## Finding the biaxial strain in the (001) plane at which GaInSbP (Pmm2) reaches a target density

Using GPAW with PBE+D3(BJ), we search for the biaxial strain in the (001) plane that gives GaInSbP (Pmm2) a density of 5.077 g/cm³, accepting any result within 0.007 g/cm³ of this value. Runs are available at -1, 0, +1 and +2 % and at no other setting.

At 0 %, the starting point of the search, the result is 5.178 g/cm³.
As the current result is too high and stretching a crystal usually lowers its density, the search continues on the side this indicates, with +1 %. That run gives 5.128 g/cm³.
A linear estimate based on the two latest runs puts the target near +2.0 %. Running at +2 %, the nearest available setting, we obtain 5.082 g/cm³.
The target of 5.077 g/cm³ is thus met within the tolerance, which concludes the search.

The following table gives every run of the procedure in the sequence in which it was performed.

| strain (%) | density (g/cm³) |
|---|---|
| 0 | 5.178 |
| 1 | 5.128 |
| 2 | 5.082 |